The mean nearest-neighbour distance of Hf5Ti3N8 (C2/m) was to be brought to 2.1848 Å, within 0.0020 Å, by choice of the shear strain between [010] and [001]. The runs used MACE-MPA-0 in MACE. No runs were possible between or beyond the listed settings, which were 0, +1.8, +3.6 and +5.4 %.

A first run at 0 % gave 2.2083 Å. With the first run already at the end of the available settings and its result too high, only one side was left to search. The run at +1.8 % followed and gave 2.1976 Å.

A linear estimate from the last two runs put the target at about +4.0 %. The run was made at +3.6 %, the nearest available, and gave 2.1852 Å. With this the target was reached within the tolerance. The search took three runs in total.